For K3CoF6 (Fm-3m), the biaxial strain in the (001) plane is varied until the band gap equals 0.971 eV within 0.030 eV. Each run is an rSCAN calculation in VASP 6.6.1. The crystal structures were relaxed beforehand with a different method, PBEsol. The set of permitted settings is 0, +1.5, +3 and +4.5 %. Runs outside this set are not possible.

Run 1 at 0 %: 0.000 eV. First run at an extreme setting: value too low. Remaining settings are all on one side. Next run: +1.5 %, result 0.978 eV. This is within tolerance of the target, and the search ends.